For Cs2TiCl6 (Fm-3m), which pressure gives an effective electron mass of 2.40 mₑ, within 0.05 mₑ? Each run is a PBE calculation in CP2K 2026.2. The geometries come from an earlier relaxation with r2SCAN. Runs can be made only at 0, 2, 4 and 6 GPa. Settings in between cannot be run.

The search begins at 0 GPa, with a result of 2.93 mₑ. The first run used a setting at one end of the range. Its result was too high. Only settings on one side remain. The next run uses 4 GPa and gives 2.15 mₑ.

From the last two runs, a straight line puts the target at about 2.7 GPa. At 2 GPa the value is 2.43 mₑ. That meets the tolerance, and the search stops after three runs.